This section searches 14 crystals of three elements for a density of 8.1 g/cm³ within 0.4 g/cm³, calculating one candidate after another with LDA in VASP. For every candidate the mean atomic mass is available in advance:

| candidate | structure | mean atomic mass (u) |
|---|---|---|
| AlInP2 | R3m | 50.9 |
| GaCuO2 | P3m1 | 41.3 |
| Ta3Ru5W2 | P4/mmm | 141.6 |
| Al8NiAg7 | Pm-3m | 64.4 |
| AlB2As3 | P3m1 | 45.6 |
| Sc2AsP | P4/mmm | 49.0 |
| Li6ZnCd | R-3m | 27.4 |
| CoRuSi4 | P4/mmm | 45.4 |
| TiCo2Bi | Heusler | 93.7 |
| CoNi2Cu | Cmmm | 60.0 |
| Li5Br2Cl3 | R-3m | 30.1 |
| Al7GaAs8 | Pm | 53.6 |
| TiSiGe | Fdd2 | 49.5 |
| NbV2W3 | Cmmm | 124.4 |

Rule from earlier results, limited to crystals of three elements: a higher mean atomic mass mostly goes with a higher density. This rule guides the choice.

1. Starting with Li5Br2Cl3, the calculated density is 3.0 g/cm³.
2. Too low. Next: TiCo2Bi, with a higher mean atomic mass (93.7 u). Result: 11.2 g/cm³.
3. A linear estimate gives about 69.7 u for the mean atomic mass required. Among the candidates not yet calculated, Al8NiAg7 is closest at 64.4 u. Its result is 7.1 g/cm³.

The closest result, 7.1 g/cm³, belongs to Al8NiAg7. According to the results and the rule that guided the search, the wanted crystal should have a mean atomic mass of at least 64.4 u and at most 93.7 u. Since no untried candidate lies in this range, the search ends here, after three runs.